The strain along [11-20] under uniaxial stress is varied until the volume per atom of V2N (P-31m) equals 10.357 Å³ to within 0.004 Å³. Each run is a calculation with GFN1-xTB in tblite 0.8.0. The set of admissible settings is restricted to -1, -0.5, 0, +0.5 and +1 %.

The first run, at -1 %, gives 10.317 Å³. With the value too low, the relation that stretching a crystal usually gives it more volume determines the side on which to continue. The run at 0 % returns 10.358 Å³.

This value agrees with the target of 10.357 Å³ within the tolerance, so no further run is required. Interpolation between the calculated points places the exact value of 10.357 Å³ at approximately -0.024 %.